We search 11 films with (010) faces for one with an electron affinity of 4.56 eV, within 0.07 eV, and calculate each candidate in turn with LDA in SIESTA. We relax the crystal structures with PBEsol before these calculations.

For each candidate, we already know the band gap from previous calculations. The table collects these values.

| candidate | crystal structure | film | band gap (eV) |
|---|---|---|---|
| NaLiSb2Se4(010) | Cm | 8.6 Å | 0.377 |
| MnZnCdTe3(010) | Imm2 | 4.4 Å | 0.541 |
| SiGeP2(010) | Cm | 3.5 Å | 0.499 |
| Rb2CaHfSe4(010) | C2/m | 4.0 Å | 2.445 |
| AlBN2(010) | Cm | 6.8 Å | 1.933 |
| ZnSiN2(010) | Pna2_1 | 15.6 Å | 2.861 |
| Ge2TeS(010) | Cm | 9.9 Å | 0.569 |
| ZrO2(010) | Pca2_1 | 10.1 Å | 3.231 |
| SiO2(010) | Cc | 4.4 Å | 5.526 |
| Ga3AlN4(010) | Cm | 4.7 Å | 1.490 |
| AuBiO3(010) | Ama2 | 6.6 Å | 1.006 |

Earlier results for films with (010) faces show that those with a larger band gap mostly have a smaller electron affinity. We use this to guide the choice.

For Ge2TeS(010), the first candidate, we get 4.29 eV. The result is too low. Next comes NaLiSb2Se4(010), whose band gap is smaller at 0.377 eV, and it yields 4.70 eV. The result is too high. Next comes MnZnCdTe3(010), whose band gap is larger at 0.541 eV, and it yields 4.34 eV. We need a higher result, so we take SiGeP2(010), with a smaller band gap of 0.499 eV. The calculation gives 4.57 eV. This crystal matches the target of 4.56 eV, and the search ends.